Among 8 crystals that contain indium, we want one whose basal-plane phonon-limited resistivity at 300 K is 18.60 μΩ cm, within 1.00 μΩ cm. The basal-plane phonon-limited resistivity at 300 K comes from r2SCAN calculations in the unnamed plane-wave code, one crystal at a time.

The table below shows the Drude plasma energy for each candidate. These values come from earlier calculations.

| candidate | structure | Drude plasma energy (eV) |
|---|---|---|
| Zr2TiIn | P4/mmm | 4.190 |
| SrMg2AlIn | I4mm | 4.847 |
| In3NiAg | P3m1 | 5.323 |
| In2Ni2SnSb | P-4m2 | 4.860 |
| In3Ni2 | P-3m1 | 5.162 |
| InNiAuSn | P3m1 | 7.026 |
| Ti2In | P6_3/mmc | 3.260 |
| InAu2Pd | P4/mmm | 6.755 |

For crystals that contain indium, earlier results show that a higher Drude plasma energy mostly goes with a lower basal-plane phonon-limited resistivity at 300 K. We use this to pick the next candidate. First we calculate InAu2Pd. Its basal-plane phonon-limited resistivity at 300 K is 11.97 μΩ cm. The value is below the target. So the next crystal should have a lower Drude plasma energy. In3NiAg has 5.323 eV, and it gives 9.02 μΩ cm. The result for In3NiAg moved away from the target. This goes against the rule of thumb. So the Drude plasma energy is not all that counts. We continue the search. As the value is too low, a candidate with a lower Drude plasma energy is selected, namely In3Ni2, with 5.162 eV. Its result is 6.37 μΩ cm. For In3Ni2, the value went the wrong way. The rule of thumb does not hold here. The Drude plasma energy is not the only factor. The search goes on. As the last result is too low, we pick SrMg2AlIn, whose Drude plasma energy of 4.847 eV is lower, and find 18.21 μΩ cm. This matches the target of 18.60 μΩ cm. The search ends here.